# Search among crystals with the half-Heusler structure that contain arsenic for a target Fermi velocity

The Fermi velocity of 9 crystals with the half-Heusler structure that contain arsenic is calculated one candidate at a time, with PBEsol in GPAW, until one reaches 5.85 ×10⁵ m/s within 0.20 ×10⁵ m/s. Values of the mean nearest-neighbour distance, taken from earlier calculations, are listed for all candidates.

```
candidate  mean nearest-neighbour distance (Å)
NiSiAs                                  2.4383
ZnHgAs                                  2.7733
HfCoAs                                  2.5371
GaNiAs                                  2.4568
FeSiAs                                  2.3845
ZnInAs                                  2.8157
NiGeAs                                  2.4864
ZnAuAs                                  2.6498
PdSiAs                                  2.5709
```

For crystals with the half-Heusler structure that contain arsenic, earlier results link a larger mean nearest-neighbour distance to a higher Fermi velocity in most cases. The choice follows this rule.

The first candidate is GaNiAs, with a Fermi velocity of 6.93 ×10⁵ m/s.

This is too high, so the next candidate has a smaller mean nearest-neighbour distance: FeSiAs, with 2.3845 Å. It gives 3.72 ×10⁵ m/s.

Drawing a straight line through the two most recent results points to a mean nearest-neighbour distance of roughly 2.4325 Å. Among the candidates left, NiSiAs lies closest, at 2.4383 Å, and its calculation returned 5.80 ×10⁵ m/s.

The result is within the tolerance. This crystal is the one sought, found after three runs.